## Finding a crystal with a chosen volume per atom among crystals of three elements

The volume per atom of 10 crystals of three elements is to be calculated with r2SCAN in GPAW 26.7.0, one candidate at a time, until one meets 30.037 Å³ within 0.400 Å³. Each candidate's mean atomic mass, already known, appears in the table below.

```
candidate,structure,mean atomic mass (u)
Hf3Ti2Ga3,P6_3/mcm,105
Al2RhRu,Pm,64
GaInAs2,Pmn2_1,84
Al4AsP3,Pm-3m,34
HfTiS4,I-4m2,59
LiBiSe2,P4mm,93
La2Mg3Cd5,Amm2,91
MgAuP,P4/nmm,84
BaCu2O2,I4_1/amd,59
Hg3PbTe4,Pm-3m,165
```

Among crystals of three elements, a higher mean atomic mass has mostly gone with a larger volume per atom in earlier results, which helped direct the search.

The search starts with MgAuP, for which the volume per atom is 17.996 Å³.

The value falls short of the target, so the next candidate has a higher mean atomic mass. This is Hg3PbTe4, with 165 u, and it gives 29.932 Å³.

That places it within the tolerance, and the search concludes after two runs.